This search seeks the strain along [010] under uniaxial stress for which the volume per atom of TiSi2 (Fddd) equals 13.958 Å³ within 0.020 Å³. All runs are PET-OMat-S calculations in UPET. Only the settings -1.5, -0.75, 0, +0.75 and +1.5 % are available for calculation.

Run 1 is at 0 % and gives 14.143 Å³. The search has so far given a value that is too high. We used the fact that stretching a crystal usually gives it more volume to choose the next setting. That setting is -0.75 %. The result is 14.054 Å³.

A linear estimate from the last two runs places the target near -1.56 %. The run at -1.5 %, the nearest available setting, gives 13.969 Å³. The target is met within the tolerance. The search ends with this run.